Dependence of the mean nearest-neighbour distance of NiSi (Pnma) on biaxial strain in the (001) plane

The aim was to find the biaxial strain in the (001) plane for which the mean nearest-neighbour distance of NiSi (Pnma) equals 2.238 Å within 0.001 Å. All runs used LDA in CP2K. Calculations are available only at the following settings: -0.8, 0, +0.8 and +1.6 %.

At +1.6 %, the calculation gives 2.249 Å. It is known that stretching a crystal usually moves its atoms apart. As the value so far was too high, the search moved to 0 %, where the result was 2.238 Å. The tolerance is thus satisfied, and the search terminates after two runs.